For AlN (rock salt), find the biaxial strain in the (110) plane at which the density comes to 4.495 g/cm³ within 0.020 g/cm³. Each run is a calculation with r2SCAN in VASP 6.6.1. The setting must be one of -4.5, -3, -1.5 and 0 %, as no other runs are possible.

Run one is made at 0 % and gives 4.148 g/cm³. Here the value is too low. It is known that stretching a crystal usually lowers its density, so −3 % is chosen next. The run gives 4.370 g/cm³. Next comes −4.5 %, the available setting nearest to −4.7 %, where a straight line through the last two runs reaches the target. It gives 4.484 g/cm³. The search therefore ends here, after three runs, with a result close enough to 4.495 g/cm³.

All runs described above are listed below in the order in which they were made.

```
strain (%)  density (g/cm³)
0                     4.148
−3                    4.370
−4.5                  4.484
```